Our question: among 11 films with (11-20) faces, which one has an electron affinity of 3.925 eV, to within 0.050 eV? Each candidate is calculated separately with r2SCAN in the unnamed code. The geometry of each crystal comes from an earlier relaxation with PBE, a separate method.

Earlier calculations give the band gap for every candidate, as shown in the following table.

| candidate | crystal structure | film | band gap (eV) |
|---|---|---|---|
| In2SbP(11-20) | P3m1 | 8.9 Å | 1.3 |
| MgZn3O4(11-20) | R-3m | 7.6 Å | 0.6 |
| Ga2SbAs(11-20) | R3m | 10.6 Å | 0.7 |
| Al4SiC2(11-20) | R-3m | 3.6 Å | 1.0 |
| In2AsP(11-20) | R3m | 6.4 Å | 0.9 |
| HgSnCO(11-20) | R3m | 10.9 Å | 0.5 |
| In5As4N(11-20) | R3m | 6.3 Å | 0.7 |
| GaIn4Sb5(11-20) | R3m | 7.0 Å | 0.5 |
| LaAgO2(11-20) | P6_3/mmc | 5.8 Å | 2.4 |
| GaInSe3(11-20) | R3c | 13.6 Å | 0.9 |
| Al2Ga2InSb5(11-20) | R3m | 8.9 Å | 1.0 |

A useful pattern from earlier results: among films with (11-20) faces, a larger band gap mostly comes with a smaller electron affinity. We will use this as a guide. We start with MgZn3O4(11-20). The calculation gives 4.406 eV. Too high. The next candidate should have a larger band gap, so we take In2AsP(11-20), at 0.9 eV, and get 4.416 eV. This is a reminder that a rule of thumb can fail: In2AsP(11-20) took us further from the target. The band gap is not the only factor, so we keep searching. We are above the target, so we go to In2SbP(11-20), whose band gap of 1.3 eV is larger. This gives 3.903 eV. This is within the tolerance of the target, so this crystal is the one we were looking for.